## Finding the biaxial strain in the (001) plane at which ZnSnTeC (I2_12_12_1) reaches a chosen in-plane stress

Calculations with PET-OMat-S in UPET are used to find out which biaxial strain in the (001) plane brings the in-plane stress of ZnSnTeC (I2_12_12_1) to −1.184 GPa, to within 0.200 GPa. No settings other than -2, -1, +1 and +2 % can be used in the calculations.

The search starts at +1 %, where the result is 1.152 GPa. At this stage the value is too high. Since more stretching needs more tensile stress, the search moved to −1 %, and the calculation there gave −1.205 GPa.

This is within the tolerance of the target, so the search ends here. Interpolation between the runs gives about −0.98 % as the setting for exactly −1.184 GPa.